## Screening of crystals of space group P3m1 for effective electron mass

For 10 crystals of space group P3m1, the question is which one reaches an effective electron mass of 1.04 mₑ within 0.03 mₑ. One candidate after another is calculated with rSCAN, using VASP 6.6.1. Structural relaxation preceded the calculations and was carried out with PBE. The following table lists the band gap of each candidate, known from earlier calculations.

```
candidate     band gap (eV)
YGaN2                  1.18
Y3Al2InN6              1.53
MgCdSeS                1.75
ScGaN2                 2.46
Mg2Zn3CdO6             1.72
ScBiO3                 1.67
BaSr2Ti2SnO9           2.78
Al4Sb3As               0.56
ScAlO3                 3.93
LaScO3                 3.87
```

Among crystals of space group P3m1, a larger band gap has mostly gone with a larger effective electron mass in earlier results. The choice of candidate follows this. As a starting point, YGaN2 is calculated, giving an effective electron mass of 0.15 mₑ. A larger band gap is needed after this low result, and LaScO3, at 3.87 eV, is calculated next, giving 1.02 mₑ. The result matches the target of 1.04 mₑ within the tolerance, so this is the crystal that was looked for.